Screening crystals that contain oxygen for a target minimum direct gap

The search covers 11 crystals that contain oxygen, with the goal of a minimum direct gap of 1.9 eV within 0.2 eV. One candidate at a time is calculated with HSE06, run in the unnamed code. The calculations start from structures that had previously been relaxed with r2SCAN. The mean atomic mass of each candidate is known beforehand and appears in the table below.

| candidate | mean atomic mass (u) |
|---|---|
| MgCd2O3 (P3m1) | 49.5 |
| Cu2O (Pn-3m) | 47.7 |
| SiO2 (P3_221) | 20.0 |
| MgZn2O3 (P3m1) | 33.8 |
| MgSO4 (Cmcm) | 20.1 |
| MgO (rock salt) | 20.2 |
| ZrHf3O8 (Cmmm) | 62.9 |
| GeO2 (P4_12_12) | 34.9 |
| Al2O3 (Cmcm) | 20.4 |
| CaSO4 (Cmcm) | 22.7 |
| La3NbO7 (Cmcm) | 56.5 |

Earlier results for crystals that contain oxygen show that those with a higher mean atomic mass mostly have a smaller minimum direct gap. This trend guides the choice of the next candidate.

The search starts with Al2O3. Its calculated minimum direct gap is 6.5 eV.

The value is above the target. The next candidate therefore has a higher mean atomic mass: Cu2O, at 47.7 u, gives 2.0 eV.

Its result matches the target of 1.9 eV within the tolerance, so the search stops after two runs with this crystal.